Finding the share of In replaced by Sc that gives InAlN2 (P3m1) a desired volume per atom

For InAlN2 (P3m1), the share of In replaced by Sc is sought at which its volume per atom comes to 12.81 Å³, within 0.04 Å³, by means of PBE calculations performed with the unnamed code. Calculations are available only at 0, 33.3, 66.7 and 100 %, so the answer can be given only in terms of these settings.

The search begins at 100 %, where the calculation yields 12.54 Å³. With the first run at one end of the range producing a value that was too low, only settings lying on one side were left to examine. Of these, 66.7 % came next, and the result was 12.80 Å³. The result is thus within the tolerance, which concludes the search after two runs.